Calculations with r2SCAN in GPAW locate the biaxial strain in the (010) plane at which the minimum direct gap of Si3SnO8 (C2/m) comes to 4.455 eV, accepting a deviation of 0.020 eV. We compute this quantity only at -3, -2, -1 and 0 %.

A first calculation at −3 % gives 4.718 eV.

The search starts at one end of the range, where the value turns out too high. The remaining settings all lie on one side, and the run with −1 % returns 4.467 eV. This result lies within the tolerance, and the search ends.